Calculations with B3LYP in Quantum ESPRESSO are used to find the pressure for which Na2S (antifluorite) attains a band gap of 4.72 eV, to within 0.04 eV. The crystal structures had previously been relaxed with PBEsol. The settings considered here are restricted to 0, 2, 4 and 8 GPa.

At 0 GPa, a value of 3.98 eV is obtained. The first calculation used the setting at one end of the range and gave a value below the target. The search was accordingly restricted to the remaining side, where 2 GPa yielded 4.21 eV.

A linear estimate from the last two runs places the target near 6.4 GPa. The closest setting available is 8 GPa, and it yields 4.73 eV. With this value, the target of 4.72 eV is met within the tolerance, so the search was ended after three runs.